**Searching crystals that contain lead for a chosen formation energy**

We search among 11 crystals that contain lead for one with a formation energy of -2.70 eV/atom within 0.10 eV/atom, computing one candidate after the other with r2SCAN in the unnamed code. From earlier calculations we already know the mean nearest-neighbour distance of every candidate. The table collects these values.

| candidate | structure | mean nearest-neighbour distance (Å) |
|---|---|---|
| Cd3PbS4 | Pm-3m | 2.80 |
| ZrTi2Pb3O9 | Pmm2 | 2.02 |
| PbSeS | P4/mbm | 2.53 |
| CdPbS2 | I4/mcm | 2.73 |
| AgAuPb3 | C2 | 2.93 |
| Pb2SeS | P4/mmm | 3.04 |
| Sr2ZrPbO6 | P4/mmm | 2.25 |
| Zn2PbTe2Se | Cm | 2.64 |
| Sc2SnPbO6 | P4/mmm | 2.16 |
| GePb4C3 | P-43m | 2.39 |
| BaTa2Al2Pb3O12 | I4mm | 2.10 |

Earlier results for crystals that contain lead show that those with a larger mean nearest-neighbour distance mostly have a higher formation energy. We use this to guide the choice. We start with GePb4C3, which gives 1.23 eV/atom. That is too high, so we take a crystal with a smaller mean nearest-neighbour distance: BaTa2Al2Pb3O12, with 2.10 Å. It gives -2.64 eV/atom. With this the target -2.70 eV/atom is reached, and this crystal is our answer. The search uses two runs.